The task was to find the biaxial strain in the (0001) plane at which the in-plane stress of NbSbBr (P3m1) reached -1.824 GPa, within 0.200 GPa. This was answered with calculations using vdW-DF-cx in SIESTA. Runs were limited to -1, -0.5, +0.5 and +1 %, and the answer was sought among these settings only.

At -0.5 %, the first calculation gave -0.803 GPa. The value at that point was too high. Since more stretching needs more tensile stress, the next run used -1 %, which gave -1.738 GPa. With this result inside the tolerance, the search was complete after two runs.